Search over biaxial strain in the (001) plane for a target maximum zone-centre phonon frequency without LO shift in PbTiO3 (P4mm)

At which biaxial strain in the (001) plane does PbTiO3 (P4mm) attain a maximum zone-centre phonon frequency without LO shift of 603.32 cm⁻¹, within 3.00 cm⁻¹? The question was addressed by a series of PBEsol calculations in Quantum ESPRESSO 7.5. Calculations are available only at 0, +1, +2 and +3 %.

The first run, at 0 %, gave 647.36 cm⁻¹.

The first run was made at the extreme end of the available settings, and its result was too high. Only settings on one side therefore remain, and +2 % was taken next. It gave 601.73 cm⁻¹. This lies within the tolerance, and the search was completed.